Searching crystals of space group C2/m for a wanted formation energy

Take 10 crystals of space group C2/m. We look for a formation energy of −0.719 eV/atom, with a tolerance of 0.090 eV/atom. We calculate one crystal after another with MACE-MPA-0+D3(BJ) in MACE.

Here is the volume per atom of each candidate. We know these from earlier calculations.

```
candidate   volume per atom (Å³)
LiNbSO                     12.83
As2Se3                     24.28
SiGe3O8                     9.12
AlGaSe3                    22.10
ScAl3Ga2N6                  9.19
LaTaPb2O6                  15.49
Na5Br2Cl3                  23.43
TaPb2BiO6                  15.18
ZrTi3S2O6                  12.82
Sb4Te3S3                   28.64
```

Among crystals of space group C2/m, earlier results link the two properties. A larger volume per atom mostly comes with a higher formation energy. That guides the next choice.

1. The first candidate is ScAl3Ga2N6. Its formation energy comes out at −1.076 eV/atom.
2. We fell short. So we pick ZrTi3S2O6, which has a larger volume per atom of 12.82 Å³. The result is −2.642 eV/atom.
3. The result for ZrTi3S2O6 moved away from the target. That goes against the rule of thumb. So the volume per atom is not all that matters. We fell short. So we pick As2Se3, which has a larger volume per atom of 24.28 Å³. The result is −0.129 eV/atom.
4. A linear estimate from the last two points says the volume per atom should be about 21.59 Å³. The closest remaining candidate is AlGaSe3, with 22.10 Å³. Its result is −0.684 eV/atom.

This meets −0.719 eV/atom within the tolerance. So the search has found its crystal.